**Pressure needed for a target lattice parameter a in BN (zinc blende)**

Target: lattice parameter a of BN (zinc blende) at 3.610 Å ± 0.002 Å. Variable: pressure. Method PW91, program VASP 6.6.1. Runs are available only at 0, 4, 8, 12 and 16 GPa.

First run at 8 GPa gives 3.599 Å. Value so far is too low. Since pressure usually shortens the lattice parameters, the next setting is 4 GPa, which gives 3.611 Å.

This is within the tolerance around the target of 3.610 Å, so the search ends here after two runs. Interpolation between the bracketing runs gives about 4.33 GPa for 3.610 Å.